The minimum direct gap of Si3Ge3N8 (P-6) depends on the biaxial strain in the (0001) plane. Using MS2 in GPAW, we search for the setting that brings it to 3.172 eV, within 0.020 eV. The crystal structures had been relaxed with PBE before these calculations. The setup permits calculations at 0, +0.5, +1 and +1.5 %, and no other values can be chosen.

At 0 %, the calculation yields 3.353 eV. An initial value above the target, obtained at the limit of the range, left settings on only one side to try. Next was +1 %: 3.120 eV. The target is bracketed by the runs at 0 % and +1 %. A run at +0.5 %, which lies between them, gives 3.242 eV. Although the target of 3.172 eV lies between the results for +0.5 % and +1 %, which are adjacent among the available settings, neither is close enough. Setting +1 % comes closest, with 3.120 eV. Interpolating linearly, the target would be reached at about +0.79 %.